**NiH2O2 (P-3m1): finding the pressure that gives the wanted minimum optical phonon frequency**

To find the pressure at which the minimum optical phonon frequency of NiH2O2 (P-3m1) comes to 343.8 cm⁻¹, give or take 0.6 cm⁻¹, I did a series of r2SCAN+rVV10 runs in VASP. Runs are possible at 0, 0.5, 1 and 2 GPa and at no other settings.

I started at 0 GPa, which gives 332.3 cm⁻¹. Since the starting setting was already an extreme one and the result was too low, I could only move in one direction. The next run, with 0.5 GPa, gives 335.3 cm⁻¹. Drawing a straight line through the last two results puts the target near 1.92 GPa. So next is 2 GPa, giving 343.4 cm⁻¹. That is close enough to 343.8 cm⁻¹, so I ended the search here.